Using r2SCAN in VASP 6.6.1, the biaxial strain in the (001) plane is varied until the mean nearest-neighbour distance of Zn5SeS4 (I-4m2) lies within 0.0020 Å of 2.3414 Å. Runs are possible at -2.4, -1.2, 0, +1.2 and +2.4 % only, so the answer has to be one of these settings.

A first run is made at 0 % and gives 2.3485 Å. So far the result is too high, and because stretching a crystal usually moves its atoms apart, the search moves to -1.2 %. There the calculation gives 2.3405 Å. Here the target of 2.3414 Å is met within the tolerance, after two runs in total.